Calculations with PBEsol, run in VASP, are made one candidate at a time to find which of 14 crystals that contain platinum reaches a density of 18.8 g/cm³, within 0.2 g/cm³. The table below lists the mean atomic mass of each candidate, which is already known.

\begin{tabular}{lrr}
\hline
candidate & structure & mean atomic mass (u) \\
\hline
ZrPtSn3S7 & I4mm & 72.24 \\
Al6CoPt3 & P3m1 & 80.61 \\
PdPtSi & Amm2 & 109.86 \\
NiPtTe2 & R3m & 127.24 \\
BaSrPt2O6 & P-6m2 & 71.11 \\
ErPt4Re & F-43m & 188.97 \\
NiCuPt & half-Heusler & 105.77 \\
TiPtSiGe & Pm & 85.92 \\
Ni3PtGe4 & Pm & 82.71 \\
Mn2FePd4Pt & Pmm2 & 98.31 \\
Pt2Ge3 & P-3m1 & 121.61 \\
InPtSn & P4/mmm & 142.87 \\
Fe6NiPtB8 & C2 & 42.21 \\
HgPdPtTe3 & C2/m & 147.48 \\
\hline
\end{tabular}

Within crystals that contain platinum, those with a higher mean atomic mass have mostly shown a higher density in earlier results, and this guides the search.

We start with Mn2FePd4Pt, which gives 11.6 g/cm³. To bring the value up, the search moves to a higher mean atomic mass. With 147.48 u, HgPdPtTe3 is chosen, and it gives 10.2 g/cm³. For HgPdPtTe3, the result moved away from the target. This shows that the mean atomic mass is not the whole story. The search goes on from here. Since the value is too low, we turn to ErPt4Re, with a higher mean atomic mass of 188.97 u. The result is 18.7 g/cm³. With this result, the search has found its crystal after three runs.